Matching a target density of states near the Fermi level within films that contain titanium

Which of 11 films that contain titanium has a density of states near the Fermi level of 0.81 states/eV per atom, within 0.04 states/eV per atom? Density of states near the Fermi level is calculated one candidate at a time with PBEsol in VASP. Each candidate already has a calculated mean nearest-neighbour distance, listed below.

| candidate | crystal structure | film | mean nearest-neighbour distance (Å) |
|---|---|---|---|
| Ti2AlCu(001) | P2_1/m | 7.5 Å | 2.61 |
| TiNiSi(010) | Pnma | 7.3 Å | 2.34 |
| Ti6InPb(0001) | – | 10 Å, In at the surface | 2.78 |
| TiAl4W(010) | Amm2 | 5.7 Å | 2.68 |
| TiN(110) | rock salt | 8.9 Å | 2.03 |
| HfTiSi2(010) | Pmc2_1 | 5.1 Å | 2.50 |
| TiTaC(11-20) | P3m1 | 6.1 Å | 2.06 |
| TiSi2(100) | Cmcm | 7.0 Å | 2.47 |
| Hf3Ti2Nb4(100) | – | 7 Å, Nb at the surface | 2.76 |
| HfTiSi4(010) | Amm2 | 7.2 Å | 2.49 |
| TiGaSb(100) | Fdd2 | 3.9 Å | 2.61 |

Earlier results for films that contain titanium show that those with a larger mean nearest-neighbour distance mostly have a higher density of states near the Fermi level. This guides the choice.

Start with Hf3Ti2Nb4(100). Its density of states near the Fermi level is 1.51 states/eV per atom. The result is too high, so TiNiSi(010) follows, its mean nearest-neighbour distance smaller at 2.34 Å. Result 1.05 states/eV per atom. By a straight line through the last two points, the target lies near 2.12 Å in mean nearest-neighbour distance. TiTaC(11-20) (2.06 Å) is nearest and gives 0.80 states/eV per atom. This is the crystal sought, found after three runs.